Finding the pressure at which BaHfH6 (R-3m) has a given lattice parameter a

The task is to find the pressure at which BaHfH6 (R-3m) has a lattice parameter a of 3.582 Å. A deviation of 0.005 Å is allowed. Each run is a calculation with PBE, done in the unnamed plane-wave code. A calculation is possible at 0, 1.5, 3 and 6 GPa, but at no other setting.

Start with 0 GPa. The calculation returns 3.604 Å. The value so far is too high. We know that pressure usually shortens the lattice parameters. So the next setting is 3 GPa, on the side this points to. It gives 3.556 Å.

Fit a straight line to the last two points. The target falls at about 1.4 GPa. So the next run is at 1.5 GPa. It gives 3.579 Å. The result lies within the tolerance. We are done after three runs.